**Adjusting the thickness of a film with (11-20) faces to obtain a chosen mean nearest-neighbour distance for Ni (hcp)**

At which thickness of a film with (11-20) faces does the mean nearest-neighbour distance of Ni (hcp) come to 2.4632 Å, within 0.0004 Å? This is determined here by calculations with EAM, carried out in LAMMPS. Runs can be performed at 3.7, 5, 6.2 and 7.5 Å, and at no settings in between.

A first calculation at 7.5 Å returns 2.4658 Å.

The opening run sat at one end of the available settings, and the value it produced was too high. The remaining candidates all lie on one side, so 5 Å comes next. Its result is 2.4593 Å.

Since the results at 5 Å and 7.5 Å bracket the target, 6.2 Å is tried next and yields 2.4634 Å.

The result lies within the tolerance, and the search is complete after three runs.

The table below lists all runs described above, in the order in which they were made.

| thickness (Å) | mean nearest-neighbour distance (Å) |
|---|---|
| 7.5 | 2.4658 |
| 5 | 2.4593 |
| 6.2 | 2.4634 |